Using PBEsol in Quantum ESPRESSO, I searched 8 films that contain magnesium for a surface energy of 1.25 J/m², within 0.03 J/m², one calculation at a time.

I started from earlier calculations, which provide the mean nearest-neighbour distance of every candidate, as listed below.

<table>
<tr><th>candidate</th><th>crystal structure</th><th>film</th><th>mean nearest-neighbour distance (Å)</th></tr>
<tr><td>MgC2(001)</td><td>I4/mmm</td><td>11.2 Å</td><td>1.572</td></tr>
<tr><td>MgTiBi2O6(11-20)</td><td>R-3</td><td>8.5 Å</td><td>2.000</td></tr>
<tr><td>Mg4InSb(11-20)</td><td>R-3m</td><td>7.1 Å</td><td>2.884</td></tr>
<tr><td>MgZn2O3(11-20)</td><td>P3m1</td><td>4.8 Å</td><td>1.888</td></tr>
<tr><td>MgO(10-10)</td><td>P6_3/mmc</td><td>9.1 Å</td><td>1.989</td></tr>
<tr><td>MgHgS2(110)</td><td>P4/mmm</td><td>5.3 Å</td><td>2.592</td></tr>
<tr><td>Mg4ZnO5(100)</td><td>C2/m</td><td>4.3 Å</td><td>1.857</td></tr>
<tr><td>MgSe(110)</td><td>zinc blende</td><td>12.6 Å</td><td>2.532</td></tr>
</table>

Earlier results offer a useful hint for films that contain magnesium. Those with a larger mean nearest-neighbour distance mostly have a lower surface energy, so I chose with that in mind. The first candidate is MgO(10-10), and its surface energy comes out as 1.15 J/m². The value is too low, so the next candidate has a smaller mean nearest-neighbour distance: MgZn2O3(11-20), at 1.888 Å, giving 1.19 J/m². By a straight line through the last two points, the target should lie at a mean nearest-neighbour distance near 1.736 Å. I chose Mg4ZnO5(100) (1.857 Å) and got 3.01 J/m². So the trail goes cold. The rule behind my search, read together with the values already in hand, points to a mean nearest-neighbour distance somewhere from 1.857 Å to 1.888 Å. None of the untried crystals has one there. Of everything I computed, MgZn2O3(11-20) came nearest, with 1.19 J/m².